# A search among crystals of space group P-6 for a chosen shear modulus

The task here is to find, among 8 crystals of space group P-6, a crystal whose shear modulus is 181 GPa within 6 GPa. Each candidate is calculated in turn with r2SCAN in the unnamed plane-wave code.

The table below lists the volume per atom of each candidate, as known from earlier calculations.

| candidate | volume per atom (Å³) |
|---|---|
| Sr6AlGaN6 | 19.180 |
| Ta2NbN3 | 11.410 |
| Ta2WN3 | 11.188 |
| Ta2MoN3 | 11.212 |
| Hf3Sn3N8 | 16.785 |
| Hf3Si3N8 | 13.436 |
| Ba3Na3BiP2 | 31.415 |
| Ta2VN3 | 10.665 |

For crystals of space group P-6, earlier results indicate that the shear modulus is mostly lower where the volume per atom is larger. The choice of candidates follows this trend. Our first calculation is for Hf3Sn3N8, and the result is 24 GPa. Since the value is too low, we choose Ta2VN3, which has a smaller volume per atom of 10.665 Å³. The calculation yields 180 GPa. This value lies within the tolerance of the target, so this crystal is the one we were looking for.